## Finding the biaxial strain in the (001) plane that gives LaMg (CsCl type) a desired volume per atom

For LaMg (CsCl type), the biaxial strain in the (001) plane is sought at which its volume per atom comes to 30.840 Å³, within 0.040 Å³, by means of PBE calculations performed with VASP 6.6.1. Calculations are available only at -3, -2, -1 and 0 %, so the answer can be given only in terms of these settings.

At 0 %, the initial run produces 31.081 Å³. The value obtained so far is too high, and since stretching a crystal usually gives it more volume, the next run was placed at −1 %, which gave 30.820 Å³. The result is thus within the tolerance, which concludes the search after two runs. By interpolation between the runs, a value of exactly 30.840 Å³ corresponds to a setting of about −0.92 %.